The question addressed is which pressure brings the density of Cu2Se (Pn-3m) to 5.337 g/cm³, within 0.020 g/cm³. Answers are obtained from PBEsol calculations carried out in VASP. Calculations are available only at the following settings: 0, 1.5, 3 and 4.5 GPa.

A first calculation is made at 0 GPa and returns 5.015 g/cm³.

The result up to this point is too low. Given that pressure raises the density, the setting 1.5 GPa is examined next. It gives 5.134 g/cm³.

The last two results, joined by a straight line, point to about 4.1 GPa. Calculation at the nearest available setting, 4.5 GPa, returns 5.346 g/cm³.

This value satisfies the tolerance, and the search therefore ends.

The table that follows lists each of the runs described above, ordered as they were performed.

```json
[
  {"pressure (GPa)": 0, "density (g/cm³)": 5.015},
  {"pressure (GPa)": 1.5, "density (g/cm³)": 5.134},
  {"pressure (GPa)": 4.5, "density (g/cm³)": 5.346}
]
```